Runs with PBEsol in VASP search for the biaxial strain in the (110) plane that brings the strain normal to the plane of AlBN2 (P-4m2) to -2.535 %, within 0.300 %. Runs are possible only at -3, -1.5, +1.5 and +3 %.

Starting at +1.5 % yields -1.331 %.

The value so far is too high. Since a crystal that is stretched in a plane usually gets thinner across it, the next setting is +3 %. It gives -2.711 %. Here the search ends, since the result is within the tolerance.